This search looks for the share of In replaced by Al at which the volume per atom of InSb (zinc blende) comes to 30.47 Å³, within 0.30 Å³. Each run uses PBE in CP2K 2026.2. Only the values 0, 25, 50, 75 and 100 % can be sampled in the calculations.

The first run, at 0 %, gives 36.85 Å³. Run one used the outermost setting, and the value came out too high. The remaining settings are all on one side. The search moved to 50 %. This run gave 33.33 Å³. A linear estimate from the last two runs puts the target near 91 %. The closest setting is 100 %. It gives 30.29 Å³. This is within the tolerance of the target. The search ends here.